Among 12 crystals that contain carbon, one with an elastic constant C44 of 52.28 GPa ± 7.00 GPa is to be found. MACE-MPA-0 calculations in MACE 0.3.16 are made for one candidate at a time. From earlier calculations, the following values of formation energy are available for the candidates:

| candidate | formation energy (eV/atom) |
|---|---|
| SiC (zinc blende) | −0.278 |
| Mn6ZnHgCN (P4/mmm) | −0.096 |
| Hf4TiCN4 (R3m) | −1.660 |
| TiV2Si2C5 (R3m) | −0.104 |
| CrMoC2 (P-3m1) | 0.036 |
| NbCrSiC (R3m) | −0.280 |
| Si3C (P3m1) | 0.247 |
| Zr3Hf2C5 (R-3m) | −0.936 |
| Si3Ge5C2 (R3m) | 0.412 |
| Zr2Ti2CN3 (R-3m) | −1.527 |
| TiC (zinc blende) | −0.208 |
| Sn5C3 (P-43m) | 0.810 |

For crystals that contain carbon, earlier results indicate that the elastic constant C44 is mostly lower when the formation energy is higher. This trend was applied when selecting candidates.

1. The search is started with Si3Ge5C2. Its elastic constant C44 is found to be 29.64 GPa.
2. With the result below the target, CrMoC2 is calculated next, as its formation energy of 0.036 eV/atom is lower. This yields 205.11 GPa.
3. Following a straight line through the last two results, a formation energy of about 0.363 eV/atom should fit. Si3C, with 0.247 eV/atom, is the nearest remaining and gives 50.81 GPa.

This crystal matches the target of 52.28 GPa within the tolerance and is taken as the result of the search.